Which of 15 crystals of space group Imm2 has a mean nearest-neighbour distance of 2.58 Å, within 0.04 Å? We calculate the mean nearest-neighbour distance one candidate at a time with PBE in VASP.

For each candidate, the mean atomic mass is known in advance:

```json
[
  {"candidate": "AlGaAsP3", "mean atomic mass (u)": 44.09},
  {"candidate": "Al2In3Sb3P2", "mean atomic mass (u)": 82.57},
  {"candidate": "AlB4Sb5", "mean atomic mass (u)": 67.90},
  {"candidate": "Co3Tc", "mean atomic mass (u)": 68.45},
  {"candidate": "LiInCuS3", "mean atomic mass (u)": 46.91},
  {"candidate": "GaSbTe2Se", "mean atomic mass (u)": 105.13},
  {"candidate": "GeBi2Te3S", "mean atomic mass (u)": 129.35},
  {"candidate": "Al2GaIn2Sb5", "mean atomic mass (u)": 96.21},
  {"candidate": "ZrAl2PbO6", "mean atomic mass (u)": 44.84},
  {"candidate": "Co3NiCu", "mean atomic mass (u)": 59.81},
  {"candidate": "HgPb2Te3", "mean atomic mass (u)": 166.30},
  {"candidate": "GeAs2Te3S", "mean atomic mass (u)": 91.05},
  {"candidate": "Zr2HfTiN4", "mean atomic mass (u)": 58.10},
  {"candidate": "W2SiGeO8", "mean atomic mass (u)": 49.70},
  {"candidate": "YSc4AlInN7", "mean atomic mass (u)": 36.33}
]
```

Among crystals of space group Imm2, a higher mean atomic mass has mostly gone with a larger mean nearest-neighbour distance in earlier results, and this guides which candidate we try. For Co3NiCu, the first crystal calculated, the mean nearest-neighbour distance is 2.45 Å. Because the result is too low, Co3Tc is calculated next. Its mean atomic mass of 68.45 u is higher, and it yields 2.49 Å. Following a straight line through the last two points, we look for a mean atomic mass near 87.89 u. That leads to GeAs2Te3S (91.05 u), with a result of 2.57 Å. The result is close enough to 2.58 Å, so we have found the crystal we were after.